Calculations with PBEsol in CP2K 2026.2, one candidate at a time, are to find which of 11 crystals that contain hafnium has a formation energy of −2.0452 eV/atom within 0.1000 eV/atom. The following table gives, for each candidate, the mean nearest-neighbour distance obtained in earlier calculations.

```
candidate,mean nearest-neighbour distance (Å)
Sr2HfO4 (I4/mmm),2.149
HfMoN2 (P-3m1),2.209
HfTaAl4 (F-43m),2.733
KLaHf2O6 (P4/mmm),2.191
HfSnC2 (Cm),2.174
HfZnN2 (P3m1),2.022
Hf2TiC2O (I4/mmm),2.165
HfTi2VSi8 (C222),2.512
Hf3TiO8 (I-42m),1.969
HfSnSe4 (Imma),2.692
Hf2SN2 (P-3m1),2.230
```

Among crystals that contain hafnium, a larger mean nearest-neighbour distance has mostly come with a higher formation energy in earlier results, which guides the selection. The calculation for HfTi2VSi8, taken first, yields −0.6347 eV/atom. Too high. Moving to a smaller mean nearest-neighbour distance, the next candidate is Hf2SN2 (2.230 Å), which gives −2.0609 eV/atom. This is the crystal in question, and no further candidates need be examined.